### Looking through crystals of space group R-3m for a target Debye temperature

I looked for a crystal with a Debye temperature of 374.5 K, within 20.0 K, among 12 crystals of space group R-3m, working through them one at a time with SevenNet-l3i5 in SevenNet. The table below lists the mean nearest-neighbour distance of each candidate, taken from earlier calculations.

| candidate | mean nearest-neighbour distance (Å) |
|---|---|
| InCu2N | 2.27 |
| AlIn4N5 | 2.28 |
| CoNiW2Si2 | 2.39 |
| Zr2CO | 2.32 |
| Ge3Sn3N8 | 2.01 |
| ZrGe5N8 | 1.96 |
| Zr2Hf2C3N | 2.30 |
| Pb2SeS | 3.04 |
| Mg2Al3GaO8 | 1.95 |
| AlGa4N5 | 2.11 |
| AlInTe2 | 2.99 |
| CuRu3 | 2.68 |

Among crystals of space group R-3m, a larger mean nearest-neighbour distance has mostly gone with a lower Debye temperature in earlier results, which helped decide which candidate to try.

The first candidate was AlGa4N5, with a Debye temperature of 618.8 K.

Since the result was above the target, I moved to CuRu3, with a larger mean nearest-neighbour distance of 2.68 Å, and got 375.2 K.

This time the result was 375.2 K for CuRu3, close enough to 374.5 K, and two runs had been enough.